### Target volume per atom for GaInSb2 (P3m1): search over strain along [11-20] under uniaxial stress

For GaInSb2 (P3m1), the strain along [11-20] under uniaxial stress giving a volume per atom of 31.51 Å³ within 0.02 Å³ is located by calculations with PBEsol in GPAW. Calculations are available only at the following settings: -1, 0, +1 and +2 %.

At −1 %, the first run yields 31.21 Å³.

It is known that stretching a crystal usually gives it more volume. As the value was too low, the search moved to +1 %, and the result was 31.51 Å³.

This is within the tolerance, and the search was stopped after two runs.